Target: a lattice parameter a of 3.47 Å for TiSe2 (CdI2 type), with a tolerance of 0.01 Å. The setting to vary is the pressure, and the calculations use rev-vdW-DF2 in VASP. The settings available for the runs are 0, 1.5, 3 and 6 GPa, and no others.

At 0 GPa, the first result is 3.52 Å.

So far the result is too high. We know that pressure usually shortens the lattice parameters, so the next run uses 1.5 GPa. It gives 3.49 Å.

A straight line through the last two runs reaches the target at about 2.5 GPa. The nearest available setting is 3 GPa, which gives 3.47 Å.

The result matches the target within the tolerance, so we stop here.